### Tuning the uniaxial stress of In8NiAg3 (C2) by strain along [001] under uniaxial stress

This entry seeks the strain along [001] under uniaxial stress at which In8NiAg3 (C2) has a uniaxial stress of -0.358 GPa. A deviation of 0.050 GPa is accepted. The runs use PBEsol in VASP 6.6.1. The permitted settings are -1, -0.5, +0.5 and +1 %. Runs at other settings are not possible.

The search starts at -0.5 %. The value there is -0.207 GPa.

It is known that more stretching needs more tensile stress. The value reached so far is too high. The next run therefore uses -1 %. Its result is -0.358 GPa. This value counts as a match for the target of -0.358 GPa. The search ends here.